**Screening crystals of two elements by their volume per atom**

We are looking for a crystal among 9 crystals of two elements whose volume per atom is 18.9 Å³ to within 0.8 Å³. The volume per atom is calculated for one candidate after another, using PBE in VASP.

The mean atomic mass is already known for every candidate and is listed in the table below.

```
candidate     structure  mean atomic mass (u)
BeTe3        Cu3Au type                 97.95
BeTe             I4/mmm                 68.31
ReB6               R-3m                 35.87
V2Si       antifluorite                 43.32
Ta4Ge              I4/m                159.29
RuB4              P-43m                 28.86
InTe3          P6_3/mmc                124.40
GaSb2             P-3m1                104.41
Cs4H              Pm-3m                106.53
```

To choose among the candidates, we relied on a trend seen in earlier results for crystals of two elements: a higher mean atomic mass mostly goes with a larger volume per atom. First we calculate Cs4H, which gives 75.5 Å³. That lies above the target, so we move to RuB4, which has a lower mean atomic mass of 28.86 u. The calculation gives 9.5 Å³. From a linear estimate based on the last two results, a mean atomic mass of about 39.92 u should reach the target. The best match left is V2Si, at 43.32 u, which gives 15.4 Å³. The result is below the target. Following the rule of thumb, we turn to a higher mean atomic mass and try BeTe (68.31 u), which gives 19.2 Å³. This is the crystal we were looking for, so the search ends here after four runs.